Goal: find which of 11 crystals that contain boron has a shear modulus of 185 GPa, within 3 GPa. Candidates are calculated one at a time with PET-OMat-S in UPET 0.3.1.

The volume per atom of each candidate is known from earlier calculations:

| candidate | structure | volume per atom (Å³) |
|---|---|---|
| Sc3B5AsP7 | Pm | 15.707 |
| AlBSbAs | Cm | 21.309 |
| Al3BAsP3 | Pmm2 | 18.981 |
| GaBSbAs | Pmm2 | 21.120 |
| MnFeB8 | P2/m | 7.199 |
| LuBO3 | R-3c | 11.325 |
| AlInB4P3N3 | Cm | 11.254 |
| Zr4In2BO | P-3m1 | 18.910 |
| Na3BSe3 | C2/c | 24.376 |
| In2B2AsP3 | Pm | 18.600 |
| Ti3Ga2Cu3B | Amm2 | 13.751 |

Earlier results show that for crystals that contain boron the volume per atom and the shear modulus mostly move in opposite directions: a larger volume per atom, a lower shear modulus. The choice follows this rule. Run 1, Na3BSe3: 11 GPa. Below target. The next candidate, MnFeB8, has a smaller volume per atom of 7.199 Å³ and gives 186 GPa. This crystal is therefore the one looked for. Search complete after two runs.